**Target minimum direct gap of SrTiO3 (I4/mcm) and the biaxial strain in the (001) plane that yields it**

This section determines the biaxial strain in the (001) plane that gives SrTiO3 (I4/mcm) a minimum direct gap of 2.050 eV, within 0.010 eV, from WC calculations in Quantum ESPRESSO. The crystal structures come from a prior relaxation with PBEsol. The available settings are limited to -3, -2, -1 and 0 %.

Our starting point is −3 %, with a result of 2.227 eV.

Because the first run already sits at the end of the available range and its result is too high, the search continues on the one remaining side with −2 %, which yields 2.135 eV.

The last two runs define a straight line that meets the target at about −1.1 %. We therefore calculate at −1 %, the nearest option, which gives 2.047 eV.

This lies within the tolerance of the target, and the search ends here.